## Screening crystals that contain lanthanum for a target maximum zone-centre phonon frequency without LO shift

The aim was to identify, among 11 crystals that contain lanthanum, a crystal whose maximum zone-centre phonon frequency without LO shift is 957.58 cm⁻¹ to within 20.00 cm⁻¹, with each candidate calculated in turn by rev-vdW-DF2 in CP2K 2026.2. The table below gives the known mean atomic mass for all candidates.

| candidate | mean atomic mass (u) |
|---|---|
| LaIrP (I4_1md) | 120.7 |
| LaPb3 (Cu3Au type) | 190.1 |
| LaYGa4Rh6 (P6/mmm) | 93.7 |
| LaYAl4Rh6 (P6/mmm) | 79.4 |
| LaPd3 (Cu3Au type) | 114.5 |
| LaCuO2 (R-3m) | 58.6 |
| LaH2 (fluorite) | 47.0 |
| LaAg2 (P6/mmm) | 118.2 |
| LaSe (rock salt) | 108.9 |
| LaGa2 (P6/mmm) | 92.8 |
| LaSn3 (Cu3Au type) | 123.8 |

The choice among the candidates is guided by earlier results for crystals that contain lanthanum, in which a higher mean atomic mass mostly came with a lower maximum zone-centre phonon frequency without LO shift.

Calculated first, LaYGa4Rh6 has a maximum zone-centre phonon frequency without LO shift of 313.22 cm⁻¹.

The value lies below the target, and the next candidate, LaH2, has a lower mean atomic mass of 47.0 u. It yields 964.86 cm⁻¹.

The search therefore ends with this crystal, which is the one that was sought.